The strain along [1-100] under uniaxial stress is sought at which the maximum atomic spin moment of Fe2TeSe (P-6m2) reaches 1.690 μB, within 0.007 μB. This is answered by calculations with PBEsol in GPAW 26.7.0. Calculations can be carried out at -3, -1.5, 0, +1.5 and +3 %, and at no other settings.

The search is started at 0 %. The result is 1.632 μB.

The value is too low. Which way to go cannot be told from one run. A second run at -3 % gives 1.540 μB.

By a linear estimate, about +1.9 % is needed. This is rounded to +1.5 %. There, 1.673 μB is obtained.

Moving on in the same direction, +3 % is tried. It gives 1.710 μB.

Between +1.5 % and +3 %, no further settings are available. The target of 1.690 μB falls between their results, but neither is within the tolerance. The closer value, 1.673 μB, is given by +1.5 %. By a straight line between the two results, the target would be reached at about +2.2 %.